# Finding the thickness of a film with (101) faces that gives Ti2Pd (I4/mmm) the wanted density of states near the Fermi level

We want to find the thickness of a film with (101) faces that brings the density of states near the Fermi level of Ti2Pd (I4/mmm) to 0.642 states/eV per atom, within 0.007 states/eV per atom. The density of states near the Fermi level is calculated with HSE06, using the unnamed code. The structures used here come from an earlier relaxation with r2SCAN. Calculations can be run only at the following settings: 5.9, 8.8, 11.8 and 14.7 Å.

We start at 8.8 Å, which gives 0.662 states/eV per atom. This is too high, and one run alone does not show which way to go, so a second run is made at 5.9 Å. It gives 0.828 states/eV per atom. The last step went the wrong way, so the next run is at 14.7 Å, on the other side. It gives 0.626 states/eV per atom. The target lies between the results at 8.8 Å and 14.7 Å, so the next run is at 11.8 Å, between them. It gives 0.645 states/eV per atom. That result is close enough to 0.642 states/eV per atom, and the search stops.